We look for the share of N replaced by P that gives BN (wurtzite) a mean nearest-neighbour distance of 1.690 Å, to within 0.010 Å, using PBEsol in VASP 6.6.1. We can run the calculations only at 0, 37.5, 50, 75 and 100 %.

The run at 75 % gives 1.734 Å. That is too high, and one run does not show which way to go. A second run at 50 % gives 1.690 Å. That is within the tolerance. The search takes two runs in total.